Here the biaxial strain in its plane serves as the setting to be tuned. The goal is a film height of 6.508 Å for InBiSe3 (single layer), within 0.010 Å, as calculated with MACE-MPA-0 in MACE 0.3.16. The available runs cover the settings 0, +0.75, +1.5 and +3 %. No other setting can be run.

The search begins at +0.75 %, which gives 6.677 Å.

Since the value is too high and one run gives no direction, the next run is at 0 %. It yields 6.731 Å.

Following a straight line through the two latest results, the target should lie near +3.10 %. The run is made at +3 % and yields 6.511 Å.

This result lies within the tolerance, so the search ends here.